Which of 14 crystals of three elements has an effective electron mass of 0.48 mₑ, within 0.02 mₑ? The candidates were calculated one at a time with LDA in GPAW 26.7.0 to answer this.

Earlier calculations give the minimum direct gap of every candidate, and these values are collected in the following table.

```
candidate              minimum direct gap (eV)
Ga2CdSe4 (I-4)                            1.30
Al2Si2O7 (Fd-3m)                          4.30
GaBN2 (P-4m2)                             3.45
TiSi7C8 (P3m1)                            1.44
LiBiSe2 (R-3m)                            0.80
TiIrSb (half-Heusler)                     1.75
Zn2SiO4 (I-42m)                           3.27
Al4AsP3 (Pmm2)                            1.30
Al2SbAs (P-4m2)                           0.66
AlInO3 (R32)                              3.05
AlIn2As3 (Imm2)                           0.34
Al3InP4 (P-43m)                           1.61
Sc2SeO2 (I-4m2)                           0.79
Ca3PN (Pm-3m)                             0.63
```

Since earlier results for crystals of three elements mostly pair a larger minimum direct gap with a larger effective electron mass, candidates were chosen with this in mind. The first candidate is TiIrSb, whose effective electron mass comes out as 0.61 mₑ. Since the result lies above the target, the next candidate has a smaller minimum direct gap. It is Ga2CdSe4, at 1.30 eV, and it gives 0.12 mₑ. From a straight line through the last two results, the target should lie at a minimum direct gap of about 1.63 eV. Among the remaining crystals, Al3InP4, at 1.61 eV, is closest and gives 0.46 mₑ. The value is close enough to 0.48 mₑ to identify this crystal as the one sought, after three runs.